### Exercise: choosing from crystals that contain aluminium by density

The target was a density of 3.654 g/cm³, with a tolerance of 0.100 g/cm³, and the candidates were 8 crystals that contain aluminium. Each run used PBEsol in VASP and covered a single candidate. Before any runs were made, the mean atomic mass of every candidate was available, and the table listed it.

| candidate | mean atomic mass (u) |
|---|---|
| Al2GaIn3Sb6 (C2) | 100 |
| SrAlGe (P-6m2) | 62 |
| Al5Fe2Ni3 (C2/m) | 42 |
| La6AlPb (P4/mmm) | 133 |
| LiAl2Ru (Heusler) | 40 |
| AlCuBrN (R3m) | 46 |
| Al3Ni2Cu3 (C2/m) | 49 |
| Al5Ni (Amm2) | 32 |

The choice was guided by earlier results for crystals that contain aluminium: among them, a higher mean atomic mass mostly came with a higher density. Starting with SrAlGe, we found a density of 4.194 g/cm³. The last value exceeded the target, so AlCuBrN, with its lower mean atomic mass of 46 u, was calculated next, giving 4.668 g/cm³. The calculation for AlCuBrN moved the result away from the target. The rule of thumb had not held here, so mean atomic mass could not be the whole story, and we went on. Since the last result was too high, a candidate with a lower mean atomic mass was taken. For Al5Ni (32 u), 3.643 g/cm³ was obtained. The value was close enough to 3.654 g/cm³, and the search stopped with this crystal.